It is to be determined at which thickness of a film with (10-10) faces the ionisation energy of GaAs (wurtzite) reaches 5.18 eV, within 0.02 eV. This is answered by calculations with HSE06@PBE in GPAW 26.7.0. Relaxed structures from LDA served as input for the calculations reported here. The available settings are limited to 3.4, 6.9, 10.3 and 13.7 Å, and no runs are possible at other values.

At 6.9 Å, a value of 5.29 eV is obtained in the first run.

As the value exceeds the target and the direction of change is not yet known, a further run at 3.4 Å is carried out. It yields 5.66 eV.

The last step went in the wrong direction, so the next run is made on the other side, at 10.3 Å. It gives 5.22 eV.

Moving on in the same direction, a run at 13.7 Å is made, giving 5.18 eV.

With this result inside the tolerance, the search is complete after four runs.

For reference, all runs are tabulated below in order of execution.

| thickness (Å) | ionisation energy (eV) |
|---|---|
| 6.9 | 5.29 |
| 3.4 | 5.66 |
| 10.3 | 5.22 |
| 13.7 | 5.18 |